# Search over number of layers for a set minimum direct gap in CdCl2 (R-3m)

This brief seeks the number of layers that brings the minimum direct gap of CdCl2 (R-3m) to 3.51 eV within 0.02 eV, using LDA in FLEUR MaX-R8.1. Each structure had first been relaxed with r2SCAN+D3(BJ). Only the following settings can be calculated: 1, 2, 3 and 5 layers.

First run: 3.40 eV at 3 layers.

This lies below the target, and one point gives no direction. A second run at 2 layers returns 3.50 eV.

That is close enough to 3.51 eV, and the search finishes here.